We look for the biaxial strain in the (010) plane at which TiNb (Cmmm) has a volume per atom of 17.815 Å³, within 0.020 Å³, and run PBE calculations in VASP 6.6.1 to find it. We can run the calculations only at 0, +1, +2 and +3 %.

At 0 %, the first calculation yields 17.525 Å³. With the value too low, we turn to +2 %, because stretching a crystal usually gives it more volume. This run gives 17.807 Å³. This lies within the tolerance, so the search stops here after two runs.